Pressure as a control on the change in volume per atom of Sr3SbAs (Pm-3m)

For Sr3SbAs (Pm-3m), the goal is a change in volume per atom of -2.944 % within 0.200 %, and the pressure that gives it is sought through PBEsol calculations in Quantum ESPRESSO. The available settings were limited to 0.5, 1, 1.5 and 2 GPa.

With the setting at 2 GPa, the first result is -5.458 %.

A value below the target came from the very first run, which used an extreme setting. Only the settings on the opposite side are left, and 1.5 GPa is tried next, giving -4.251 %.

From a linear estimate through the last two runs, the target lies near 0.96 GPa, so the next run is at 1 GPa, the closest setting available. It gives -2.915 %.

That result lies close enough to -2.944 %, so no further run is needed.